Selecting the biaxial strain in the (0001) plane for a given density in NbWMo2S8 (P3m1)

The question considered here is which biaxial strain in the (0001) plane brings the density of NbWMo2S8 (P3m1) to 5.89 g/cm³, to within 0.02 g/cm³. It is answered by calculations in tblite with GFN1-xTB. Runs were possible at -1, 0, +1 and +2 % only, and the discussion below is confined to these settings.

A first run is made at 0 %, yielding 5.85 g/cm³.

At -1 %, the calculation gives 5.95 g/cm³. This setting was selected because the preceding value was too low and because stretching a crystal usually lowers its density. It follows that none of the available settings satisfies the criterion. The target of 5.89 g/cm³ lies between the values obtained at -1 % and 0 %, two neighbouring settings, but each deviates by more than the tolerance. The smaller deviation belongs to 0 %, at 5.85 g/cm³. By linear interpolation, the target would be reached at approximately -0.4 %.